Matching a wanted Debye temperature within crystals of the Cu3Au type

This part records a search among 13 crystals of the Cu3Au type for a Debye temperature of 473.6 K, within 10.0 K. Each candidate was calculated on its own with r2SCAN in VASP 6.6.1. The table below lists the mean nearest-neighbour distance of each candidate, taken from earlier calculations.

```
candidate  mean nearest-neighbour distance (Å)
InCu3                                     2.70
YSn3                                      3.32
ThSc3                                     3.35
ScIn3                                     3.18
YGa3                                      3.00
CuAg3                                     2.82
Ni3Ge                                     2.50
MgGa3                                     2.93
AlPd3                                     2.74
InAg3                                     2.96
Cd3Mo                                     2.98
Pt3Ge                                     2.78
CoIr3                                     2.66
```

I chose candidates using a trend from earlier results for crystals of the Cu3Au type. Within this group, a larger mean nearest-neighbour distance is mostly accompanied by a lower Debye temperature. The search began with AlPd3, which gave a Debye temperature of 330.0 K. The result was below the target, so the next run was CoIr3, with its smaller mean nearest-neighbour distance of 2.66 Å. It gave 451.3 K. That is too low, so I moved to a crystal with a smaller mean nearest-neighbour distance: Ni3Ge, at 2.50 Å. It gave 478.3 K. Since this result is within the tolerance, I stopped here. This is the crystal the search was for.